# Searching crystals that contain yttrium for a given effective electron mass

I wanted one of 13 crystals that contain yttrium with an effective electron mass of 0.362 mₑ, within 0.020 mₑ. The candidates were calculated one by one with mBJ in VASP 6.6.1. The crystal structures were relaxed beforehand with a different method, PBE.

From earlier calculations we already know the band gap of every candidate:

```
candidate	structure	band gap (eV)
LuYAl2O6	P-3m1	5.40
YIn2N3	Immm	1.28
YSc2Al2N5	C2/m	1.57
YBe2N2Cl	P-6m2	2.02
YAlN2	R-3m	1.64
YGaO3	C2/m	4.92
YScN2	P3m1	2.22
YAgO2	R-3m	2.75
YSc2GaN4	P4/mmm	1.26
YAlN2	Ima2	2.67
YInBN3	I4mm	0.79
Y2ScAlO6	P4/mmm	3.36
YSc2N3	P-3m1	0.95
```

What helps here is that, in earlier results for crystals that contain yttrium, a larger band gap has mostly come with a larger effective electron mass. So the band gap can guide which one to check. Starting with YAlN2 (R-3m), the calculated effective electron mass is 0.406 mₑ. Since the result is above the target, I picked a crystal with a smaller band gap, YSc2Al2N5 with 1.57 eV, and got 0.437 mₑ. YSc2Al2N5 went in the opposite direction to what the band gap suggested, so the band gap is only a rough guide. Since the result is above the target, I picked a crystal with a smaller band gap, YSc2GaN4 with 1.26 eV, and got 0.375 mₑ. It's within the tolerance, so this is the one. Total: three runs.